For AlGa3Sb2As2 (Pmm2), we look for the biaxial strain in the (100) plane that gives a volume per atom of 27.2 Å³ within 0.1 Å³. Each run is a calculation with PET-OMat-S in UPET 0.3.1. Only the settings 0, +1, +2 and +3 % can be used in the calculations.

The first run, at 0 %, gives 26.8 Å³.

It is known that stretching a crystal usually gives it more volume. With the present value too low, the search therefore continues with +1 %, and the result is 27.2 Å³.

With this value the target of 27.2 Å³ is met within the tolerance, and the search is finished.